The aim is to find the strain along [100] under uniaxial stress at which Mg2SiGeN4 (Pc) has a uniaxial stress of 4.9 GPa (within 0.5 GPa), using PET-OMAD-S calculations carried out with UPET. Only the settings -2, -1, +1 and +2 % were accessible in the calculations.

The first run, at -1 %, gives -2.4 GPa. The value obtained so far is too low. Since more stretching needs more tensile stress, the next run uses +1 %, which gives 2.5 GPa. A straight line through the last two runs reaches the target at about +2.0 %. The nearest available setting is +2 %, which gives 5.0 GPa. That is close enough to 4.9 GPa, and the search concludes after three runs.

Below, the complete set of runs described in this section is given in the sequence in which they were made.

<table>
<tr><th>strain (%)</th><th>uniaxial stress (GPa)</th></tr>
<tr><td>-1</td><td>-2.4</td></tr>
<tr><td>1</td><td>2.5</td></tr>
<tr><td>2</td><td>5.0</td></tr>
</table>